Finding the strain along [0001] under uniaxial stress at which In3NiPd (P3m1) reaches a given density

The question was which strain along [0001] under uniaxial stress gave In3NiPd (P3m1) a density of 9.179 g/cm³, within 0.005 g/cm³. It was answered with calculations using PBEsol in VASP. The workflow allowed runs at -1.5, -0.75, 0, +0.75 and +1.5 % and at no other settings.

At 0 %, the first run gave 9.138 g/cm³.
The current value was too low, and stretching a crystal usually lowers its density. Accordingly, -1.5 % was chosen as the next setting. Its run gave 9.195 g/cm³.
A straight line through the last two runs reached the target at about -1.08 %. The nearest setting available was -0.75 %, which gave 9.168 g/cm³.
No available setting met the tolerance. Settings -1.5 % and -0.75 % were neighbours whose results bracketed the target of 9.179 g/cm³, yet both fell outside the tolerance. The closest result, 9.168 g/cm³, came from -0.75 %. Linear interpolation between them placed the target at about -1.06 %.

The table below lists every run described above, in the order in which it was carried out.

```
strain (%)	density (g/cm³)
0	9.138
-1.5	9.195
-0.75	9.168
```